Goal: among 13 crystals that contain oxygen, find one whose minimum direct gap is 7.266 eV within 0.200 eV. Calculations use LDA in CP2K 2026.2, one crystal at a time. Each candidate's mean atomic mass is given here:

```
candidate,structure,mean atomic mass (u)
MgPbO2,P4mm,66
Mg2ZnO3,I4/mmm,27
SnO2,C2,50
ScGaO3,C2/m,33
CaTi2PbO6,P4mm,44
AlGaO3,R32,29
YAlO3,cubic perovskite,33
Mg5CdO6,Cm,27
AlInCu2O4,P2/m,42
GaNO4,I-4,25
SiO2,R32,20
BPO4,I-4,18
Ca3MgO4,P4/mmm,26
```

Among crystals that contain oxygen, mean atomic mass and minimum direct gap mostly move in opposite directions: a higher mean atomic mass tends to mean a smaller minimum direct gap. This guides our choice. First candidate: AlGaO3, with 4.296 eV. That falls short. A lower mean atomic mass should help, so we take SiO2 with 20 u. It yields 7.236 eV. This crystal fits, and the search is done after two runs.